The question here is at which biaxial strain in the (0001) plane the volume per atom of WMoTe2S2 (P3m1) reaches 20.8 Å³, within 0.1 Å³. We answer it with calculations using PBE+D3(BJ) in VASP. Results can be looked up for the settings -1.5, -0.75, 0, +0.75 and +1.5 %, but not for any intermediate setting.

A first calculation at 0 % yields 20.6 Å³.

The value so far is too low. Since stretching a crystal usually gives it more volume, the next run moves to +0.75 %, which gives 20.9 Å³.

That is close enough to the target of 20.8 Å³, and the search ends after two runs.

An interpolation between the runs suggests that exactly 20.8 Å³ corresponds to about +0.500 %.